## Screening crystals that contain rubidium for a target mean nearest-neighbour distance

Among 12 crystals that contain rubidium, a crystal with a mean nearest-neighbour distance of 2.74 Å, within 0.04 Å, was sought. Candidates were calculated one after another using r2SCAN+D3(BJ) in GPAW 26.7.0.

Values of mean atomic mass, available in advance for all candidates, are listed here.

| candidate | structure | mean atomic mass (u) |
|---|---|---|
| Rb2O | antifluorite | 62.31 |
| RbKCd2F6 | Fm-3m | 46.34 |
| RbGeI3 | cubic perovskite | 107.76 |
| Rb2LiInCl6 | Fm-3m | 50.54 |
| CsRbH2 | P4/mmm | 55.10 |
| RbCl | rock salt | 60.46 |
| Rb2CaH2Cl2 | P4/mmm | 40.56 |
| Rb2SnI4BrCl | I4mm | 101.40 |
| RbBe2BO3F2 | R32 | 22.26 |
| CsRbLiInCl6 | F-43m | 55.28 |
| Rb2Te | antifluorite | 99.51 |
| RbCdF3 | cubic perovskite | 50.97 |

For crystals that contain rubidium, earlier results indicated that mean nearest-neighbour distance mostly rose with mean atomic mass, with a higher mean atomic mass giving a larger mean nearest-neighbour distance. Candidates were chosen accordingly. The first candidate was Rb2CaH2Cl2, with a mean nearest-neighbour distance of 2.67 Å. The value was too low. The search moved to a higher mean atomic mass with RbKCd2F6 (46.34 u), which gave 2.37 Å. Against the rule of thumb, the value for RbKCd2F6 lay further from the target, so mean atomic mass was not all that counted. More candidates followed. Being too low, the value called for a crystal with a higher mean atomic mass. Rb2O, at 62.31 u, was chosen and gave 2.91 Å. A straight line through the last two results gave about 57.28 u for the mean atomic mass at the target. The candidate left closest to this was CsRbLiInCl6, at 55.28 u, and it gave 2.74 Å. This crystal met the tolerance, and the search ended with it. In total, four runs were made.